The target is a minimum direct gap of 1.945 eV, with a tolerance of 0.200 eV, and the candidates are 13 crystals of three elements. Their minimum direct gap is calculated one by one with G0W0@PBE in VASP. All structures entering these calculations had previously been relaxed with PBEsol.

For all candidates the mean atomic mass is available in advance, as shown below.

| candidate | mean atomic mass (u) |
|---|---|
| LiCdF3 (cubic perovskite) | 35.3 |
| ZrSiO4 (I-4m2) | 30.6 |
| Cu3AgO2 (R-3m) | 55.1 |
| LaScO3 (P3m1) | 46.4 |
| SrTiO3 (Amm2) | 36.7 |
| ScAlO3 (P3m1) | 24.0 |
| ZrHfO4 (C2) | 55.6 |
| NaLi5Sb2 (P3m1) | 37.7 |
| ZnPbTe2 (P-4m2) | 131.9 |
| RbAuSe (Cmcm) | 120.5 |
| OsSnO (Pmn2_1) | 108.3 |
| CaMg2Sb2 (P-3m1) | 66.4 |
| RbPbBr3 (cubic perovskite) | 106.5 |

For crystals of three elements, it is known from earlier results that the mean atomic mass and the minimum direct gap mostly move in opposite directions: those with a higher mean atomic mass tend to have a smaller minimum direct gap. This served as a guide in choosing.

1. The first candidate is NaLi5Sb2, and its minimum direct gap comes out as 2.174 eV.
2. As this is above the target, the next candidate is LaScO3, whose mean atomic mass of 46.4 u is higher. Its calculation yields 5.635 eV.
3. With LaScO3, the result moved in the direction opposite to the one suggested by the mean atomic mass. The rule of thumb is thus only approximate, and the search proceeds. Since the result lies above the target, the next candidate should have a higher mean atomic mass. This is RbPbBr3, with 106.5 u, and its calculation gives 2.562 eV.
4. A straight line through the last two results puts the target at a mean atomic mass of about 118.6 u. Of the remaining candidates, RbAuSe comes nearest, with 120.5 u, and it gives 3.159 eV.
5. Against the rule of thumb, RbAuSe lies further from the target than the previous candidate. Evidently the mean atomic mass is not all that counts, and further candidates are considered. Since the result lies above the target, the next candidate should have a higher mean atomic mass. This is ZnPbTe2, with 131.9 u, and its calculation gives 1.748 eV.

The result agrees with the target of 1.945 eV within the tolerance, and the search among the crystals ends here.